This section searches 11 crystals of two elements for a band gap of 1.741 eV within 0.100 eV, calculating one candidate after another with M06-SX in VASP. Before the calculations reported here, each structure was relaxed using r2SCAN+D3(BJ). The mean atomic mass of each candidate, known beforehand, is given in the table.

```
candidate,structure,mean atomic mass (u)
PI5,P4/nmm,110.91
TaS2,R-3m,81.69
Te2C,rutile,89.07
HfS2,CdI2 type,80.87
CS2,rutile,25.38
MoS2,P6_3/mmc,53.36
In2Te3,R-3m,122.49
Se2C,rutile,56.65
TaS2,P6_3/mmc,81.69
TiS2,CdI2 type,37.33
PtSe2,CdI2 type,117.67
```

Earlier results for crystals of two elements show that those with a higher mean atomic mass mostly have a smaller band gap. This guides the choice of the next candidate.

1. Starting with Se2C, the calculated band gap is 3.316 eV.
2. The result exceeds the target. The next candidate has a higher mean atomic mass: Te2C (89.07 u), giving 1.804 eV.

This crystal is the one sought, and the search ends after two runs.